**Tuning the density of NaGaSi2O6 (C2/c) by share of Si replaced by Ge**

For NaGaSi2O6 (C2/c), we look for the share of Si replaced by Ge that gives a density of 4.72 g/cm³ within 0.04 g/cm³, using PBEsol calculations in VASP. Runs are possible only at 0, 25, 50, 75 and 100 %, and the search therefore stays within this set.

The first run, at 100 %, gives 4.82 g/cm³. With the first setting at the edge of the range and its value too high, the search has only one direction to go. It proceeds to 75 %, which gives 4.60 g/cm³. Between the adjacent settings 75 % and 100 % the result passes the target of 4.72 g/cm³, but neither value is close enough. The best available is 100 %, which gives 4.82 g/cm³. A linear estimate puts the target at about 89 %.